Among 12 crystals that contain tin, I'm looking for one whose volume per atom comes to 14.284 Å³, within 0.600 Å³. Method: r2SCAN in VASP, one candidate per run.

The mean atomic mass is already known for each candidate:

| candidate | mean atomic mass (u) |
|---|---|
| Ba3SnO4 (Amm2) | 74.34 |
| TiCo2Sn (Heusler) | 71.11 |
| Nb3Ru3Si2GeSn (Pm) | 82.94 |
| CdSnS2 (P-4m2) | 73.81 |
| BaSrZrSnO6 (F-43m) | 53.09 |
| InCuSnBi (P3m1) | 126.51 |
| Cu5AgSn6 (P-3m1) | 94.82 |
| Sn4Te2SeS (P2/m) | 105.13 |
| IrSn (NiAs type) | 155.47 |
| CuSn2O3 (Cmm2) | 58.16 |
| TiGe4SnO12 (C2) | 36.06 |
| Cu2AgSn (F-43m) | 88.42 |

For crystals that contain tin, previous results show the volume per atom is mostly larger where the mean atomic mass is higher. We use this to pick the next candidate.

The first run is for CdSnS2: 29.492 Å³. That's too high, so next is a crystal with a lower mean atomic mass: TiGe4SnO12, at 36.06 u. It gives 13.220 Å³. The result is below the target, so the next candidate should have a higher mean atomic mass. BaSrZrSnO6 has 53.09 u and comes out at 14.178 Å³. This result fits, so this crystal is the answer and the search ends.